The question was which strain along [0001] under uniaxial stress gave LaAgO2 (R-3m) a volume per atom of 19.093 Å³, within 0.010 Å³. It was answered with calculations using PET-OMAD-S in UPET 0.3.1. Only the settings -2, -1, 0, +1 and +2 % were available for the runs.

Starting at +1 %, the calculated value was 18.957 Å³. At this point the result was too low. It is known that stretching a crystal usually gives it more volume. The search therefore moved to +2 %, which gave 19.087 Å³. The result lay close enough to the target of 19.093 Å³, so the search stopped here.